This section seeks the biaxial strain in the (0001) plane for which RbYS2 (R-3m) attains a density of 3.74 g/cm³, allowing a deviation of 0.01 g/cm³. The density is calculated with PET-OMat-S using UPET. Runs were possible at -3, -2, -1 and 0 % only, and the discussion below is confined to these settings.

As a starting point, the calculation at 0 % gives 3.58 g/cm³.

At −2 %, the calculation gives 3.68 g/cm³. This setting was selected because the preceding value was too low and because stretching a crystal usually lowers its density.

From the last two runs, a linear estimate gives about −3.2 %. Of the available settings, −3 % lies closest, and it yields 3.74 g/cm³.

As this value is within the tolerance of the target, the search is concluded, having required three runs in total.